To establish the biaxial strain in the (001) plane at which the volume per atom of W2Se3S (Pmn2_1) equaled 19.4 Å³ to within 0.1 Å³, a series of MACE-MPA-0+D3(BJ) calculations was run in MACE 0.3.16. Only the settings -2.25, -1.5, -0.75 and 0 % were available for the calculations.

The starting point was -1.5 %, with a result of 19.6 Å³. Because stretching a crystal usually gives it more volume and the last result was too high, the search proceeded to -2.25 %. This run gave 19.4 Å³. The result was accordingly accepted as matching the target of 19.4 Å³, and the search was stopped.